## Tuning the mean nearest-neighbour distance of WMoO6 (Amm2) through the biaxial strain in the (001) plane

This study searches for the biaxial strain in the (001) plane that brings the mean nearest-neighbour distance of WMoO6 (Amm2) to 1.814 Å, to within 0.001 Å, using revPBE calculations in SIESTA. Only the settings -2, -1, 0, +1 and +2 % were available for the runs.

The search begins at 0 %, with a result of 1.803 Å. At this point the result is too low. It is known that stretching a crystal usually moves its atoms apart. This points the search toward +1 %, where the value is 1.809 Å. A straight line through the last two runs reaches the target at about +1.8 %. The nearest available setting is +2 %, which gives 1.814 Å. That value is close enough to the target of 1.814 Å, and no further runs are needed.

The runs discussed above are summarized below, listed in the sequence in which they were made.

| strain (%) | mean nearest-neighbour distance (Å) |
|---|---|
| 0 | 1.803 |
| 1 | 1.809 |
| 2 | 1.814 |